## Data for crystals of the CdI2 type: locating a given band gap

A band gap of 0.60 eV, to within 0.08 eV, is sought among 8 crystals of the CdI2 type. Each candidate in turn is calculated with PBEsol+D3(BJ) in GPAW. Before these calculations, the crystal structures were relaxed with r2SCAN+D3(BJ). The mean atomic mass of each candidate is already known and is listed below.

| candidate | mean atomic mass (u) |
|---|---|
| SnTe2 | 124.6 |
| SnSe2 | 92.2 |
| SiSe2 | 62.0 |
| SnO2 | 50.2 |
| SiO2 | 20.0 |
| SiTe2 | 94.4 |
| SiS2 | 30.7 |
| SnS2 | 60.9 |

Earlier results for crystals of the CdI2 type show that those with a higher mean atomic mass mostly have a smaller band gap. This trend, which holds for crystals of the CdI2 type, guides the choice of candidates. Beginning with SiO2, the result is 6.22 eV. Too high, so the search moves to a higher mean atomic mass. SnTe2, at 124.6 u, yields 0.00 eV. That falls short, so the next candidate is SiTe2, with a lower mean atomic mass of 94.4 u. The calculation gives 0.00 eV. This is too low, so the next candidate has a lower mean atomic mass: SnSe2, with 92.2 u. It gives 0.56 eV. Being within the tolerance, this crystal satisfies the search, and no further candidates are examined.